At which pressure does the mean nearest-neighbour distance of LiBO2 (P2_1/c) reach 1.4829 Å, within 0.0005 Å? We answer this with PBEsol calculations in ABINIT. Runs can be carried out only at 0, 2, 4 and 6 GPa, with no intermediate settings.

The first run, at 2 GPa, gives 1.4892 Å.

6 GPa is chosen next because the value is too high and pressure usually brings the atoms closer together. This run gives 1.4817 Å.

As the target falls between the values at 2 GPa and 6 GPa, we try 4 GPa, which gives 1.4843 Å.

The target of 1.4829 Å lies between the results for the neighbouring settings 4 GPa and 6 GPa, but neither is within the tolerance. The closest is 6 GPa, with 1.4817 Å. Linear interpolation between the two places the target at about 5.1 GPa.

The runs, in the order carried out, are collected in the following table.

| pressure (GPa) | mean nearest-neighbour distance (Å) |
|---|---|
| 2 | 1.4892 |
| 6 | 1.4817 |
| 4 | 1.4843 |